# Choice of the strain along [100] under uniaxial stress for a given density of CuAg (P4/mmm)

We search for the strain along [100] under uniaxial stress that brings the density of CuAg (P4/mmm) to 9.699 g/cm³ ± 0.005 g/cm³. All runs use EAM in LAMMPS. The available settings are -2, -1, +1 and +2 %. No other settings can be run.

A first calculation at -2 % yields 9.784 g/cm³.

The current result is too high. It is known that stretching a crystal usually lowers its density. This points to +1 %, which gives 9.700 g/cm³.

The target is met within the tolerance, and the search is complete.